We search 15 crystals of space group Pmm2 that contain carbon for a formation energy of 0.45 eV/atom, allowing a deviation of 0.06 eV/atom. The calculations, one candidate at a time, use PBE in GPAW 26.7.0.

From earlier calculations we know the volume per atom of each candidate, and these values are collected in the table that follows.

```
candidate,volume per atom (Å³)
TaGeSnC,20.0
Na3LiC4,16.6
TaCrCN,9.8
SiSnPbC,23.7
ZrSi4Ge4SnC2,19.4
Ti2V2CN3,9.3
Si3Sn4C,24.6
TaWCN,10.8
TaMoCN,10.7
WMoSiC,13.0
Hf2SiC,16.4
NaLi3C4,13.5
Ta2SiC,14.6
Ti2Ta2CN3,10.4
Si3GeSnC3,13.9
```

Among crystals of space group Pmm2 that contain carbon, earlier results show that the formation energy is mostly higher when the volume per atom is larger, which gives us a sensible order in which to test the candidates. We begin the search with NaLi3C4, obtaining a formation energy of 0.04 eV/atom. Too low. A crystal with a larger volume per atom should bring us closer, so we try Na3LiC4 with 16.6 Å³, which gives 0.14 eV/atom. That falls short of the target, so we move to ZrSi4Ge4SnC2, which has a larger volume per atom of 19.4 Å³. The calculation gives 0.25 eV/atom. A straight line through the last two results puts the target at a volume per atom of about 24.5 Å³. Of the candidates left, Si3Sn4C is closest, at 24.6 Å³. It gives 0.42 eV/atom. This is the crystal we wanted, found after four runs.